**Finding the strain along [001] under uniaxial stress at which Ba4As3 (I-43d) attains a target density**

At what strain along [001] under uniaxial stress does the density of Ba4As3 (I-43d) come to 5.51 g/cm³, within 0.01 g/cm³? Calculations with PBEsol in GPAW 26.7.0 provide the answer. I could run the calculations only at the following settings: -4.5, -3, -1.5 and 0 %.

I began at 0 %, which gave 5.37 g/cm³. It is known that stretching a crystal usually lowers its density. Because the current value was too low, this pointed to −1.5 % as the next setting, and the run there gave 5.42 g/cm³.

The last two runs, joined by a straight line, point to about −4.2 %. I therefore calculated at −4.5 % and obtained 5.51 g/cm³. With this value inside the tolerance, I ended the search, having made three runs.